This search looks for the strain along [010] under uniaxial stress giving HfO2 (Pca2_1) a volume per atom of 10.86 Å³, with a tolerance of 0.01 Å³. Each run is a PBEsol calculation in Quantum ESPRESSO. Only -3, -2, -1 and 0 % are on offer as run settings.

Starting at 0 %, the result is 11.01 Å³. -2 % was chosen next because stretching a crystal usually gives it more volume and the last value was too high. It comes out at 10.91 Å³. The last two runs, joined by a straight line, point to roughly -3.0 %. Running at -3 %, the nearest available, gives 10.86 Å³. Inside the tolerance, so no further runs are needed. Three runs in all.